This search targets a volume per atom of 19.748 Å³, within 0.030 Å³, for ZnS (P6_3mc). The variable is the biaxial strain in the (0001) plane, and Stillinger-Weber calculations in LAMMPS 22 Jul 2025 supply each value. Runs are available at -1.6, -0.8, 0, +0.8 and +1.6 % and at no other settings.

The first run, at −1.6 %, gives 19.495 Å³. The search now has a value that is too low. Because stretching a crystal usually gives it more volume, it turns to 0 %, and this run produces 19.749 Å³. The value now falls within the tolerance, which ends the search after two runs.